# Selecting from crystals of space group P-6m2 a crystal with a required Young's modulus

Out of 14 crystals of space group P-6m2, I looked for one with a Young's modulus of 194.01 GPa, within 10.00 GPa. Each candidate was calculated in turn using SevenNet-l3i5 in SevenNet 0.13.0.

The following table shows the volume per atom of each candidate, which was obtained in earlier calculations.

```
candidate    volume per atom (Å³)
Ta2Nb3N5                   11.042
TaMnFe4                    12.447
In2CdSnO6                  14.261
Sr2Cd5Ni5                  20.033
Ni4SiSn                    12.368
Co5Pd                      11.812
Ti6GaAs                    16.059
Sc2Co2N3Cl3                15.761
Fe2BiP                     16.063
TaV2C3                     11.741
YGaRu3Bi                   19.217
ZrCo6Si3Ge3                12.650
Ti2Ta3NbN6                 10.510
Co3Cu5                     12.392
```

In earlier results for crystals of space group P-6m2, the volume per atom and the Young's modulus mostly move in opposite directions, with a larger volume per atom going with a lower Young's modulus, and this guided the choice.

First, Ti6GaAs was calculated, and the result is 67.05 GPa. The value is below the target, so the next candidate has a smaller volume per atom. This is TaMnFe4 (12.447 Å³), which gives 193.22 GPa. This is within the tolerance, so this crystal is the one that was being looked for.